At what strain along [100] under uniaxial stress does Mo2TeS3 (Imm2) reach a transverse strain of 0.31 %, within 0.03 %? To find out, I run calculations with PET-MAD-S 1.6+D3(BJ) in UPET. Runs are possible only at the following settings: -1.6, -0.8, +0.8 and +1.6 %.

At −0.8 % the result is 0.15 %. So far the result is too low. It is known that a crystal that is stretched in one direction usually shrinks across it. That points to −1.6 % as the next setting, and it gives 0.32 %. The run at −1.6 %, with 0.32 %, meets the target. Two runs were needed. By interpolation, the value would be exactly 0.31 % near −1.553 %.